For LaYSc2O6 (I-42m), we look for the biaxial strain in the (110) plane that brings the density to 5.274 g/cm³, within 0.004 g/cm³. Each run uses MACE-MPA-0 in MACE 0.3.16. The runs are limited to 0, +0.5, +1 and +1.5 %, and nothing in between.

Running first at +0.5 %, we get 5.244 g/cm³.

Right now we are too low. Here the physics helps: stretching a crystal usually lowers its density. That points us to 0 %, which gives 5.274 g/cm³.

Close enough: the result sits within the tolerance, so the search ends here.